Using the unnamed code with PBE, we go through 10 crystals that contain palladium, one at a time, to find a Fermi velocity of 10.179 ×10⁵ m/s within 0.300 ×10⁵ m/s. Here is the mean nearest-neighbour distance of each candidate, as found in earlier calculations.

| candidate | mean nearest-neighbour distance (Å) |
|---|---|
| PdPtSn2 (P-3m1) | 2.767 |
| Ni3Pd (Fm-3m) | 2.514 |
| Pd2SiGe (P4/mmm) | 2.700 |
| Pd2Rh (CdI2 type) | 2.736 |
| Co2CuPd (P4mm) | 2.510 |
| PdPt (P4/mmm) | 2.792 |
| Mg2AgPd (P4/mmm) | 2.797 |
| Fe2CoPd (P4/mmm) | 2.518 |
| Ag3Pd (I4/mmm) | 2.881 |
| Mg2Pd (antifluorite) | 2.737 |

For crystals that contain palladium, earlier results suggest a simple guide: a larger mean nearest-neighbour distance usually comes with a higher Fermi velocity.

Our first calculation is for PdPtSn2, and it gives a Fermi velocity of 8.513 ×10⁵ m/s.

Too low. We move to Mg2AgPd, whose mean nearest-neighbour distance is larger at 2.797 Å, and get 9.584 ×10⁵ m/s.

That is too low, so the next candidate should have a larger mean nearest-neighbour distance: Ag3Pd, with 2.881 Å. It gives 10.033 ×10⁵ m/s.

That matches the target of 10.179 ×10⁵ m/s, so this is the crystal we were looking for, found after three runs.